For Ni4Ag5Sn3 (P3m1), the pressure is sought that gives a volume per atom of 15.76 Å³, with a tolerance of 0.04 Å³. All runs use PET-OMat-S in UPET. No setting other than 0, 1.5, 3, 4.5 and 6 GPa can be used in the runs.

Starting at 0 GPa, the calculation yields 16.41 Å³. At this stage the result is too high, and pressure lowers the volume per atom. Setting 1.5 GPa is therefore run next. It gives 16.18 Å³. A straight line through the last two runs reaches the target at about 4.2 GPa. The nearest available setting is 4.5 GPa, which gives 15.78 Å³. This meets the target of 15.76 Å³ within the tolerance, and the search stops here.